## Matching a desired elastic constant C12 across crystals of space group P-3m1 that contain sulfur

Calculations with VASP at the r2SCAN+D3(BJ) level are applied to 8 crystals of space group P-3m1 that contain sulfur, one at a time, to find a crystal whose elastic constant C12 is 49 GPa within 1 GPa.

As a starting point, the mean nearest-neighbour distance of every candidate is available from earlier calculations, and these values are given in the following table.

| candidate | mean nearest-neighbour distance (Å) |
|---|---|
| ZrSeS | 2.6457 |
| Zr3SiS8 | 2.4331 |
| Zr2Se3S | 2.6378 |
| Zr2SeS3 | 2.5841 |
| TiSeS | 2.4815 |
| SnSeS | 2.6410 |
| HfSeS | 2.5880 |
| ZrSi3S8 | 2.3511 |

For crystals of space group P-3m1 that contain sulfur, earlier results show that the mean nearest-neighbour distance and the elastic constant C12 mostly move in opposite directions, with a larger mean nearest-neighbour distance usually coinciding with a lower elastic constant C12, and the search made use of this.

Beginning with HfSeS, one obtains an elastic constant C12 of 27 GPa. Too low a result leads next to ZrSi3S8, whose mean nearest-neighbour distance of 2.3511 Å is smaller, and the calculation gives 49 GPa. The crystal thus satisfies the requirement, and the search concluded after two runs.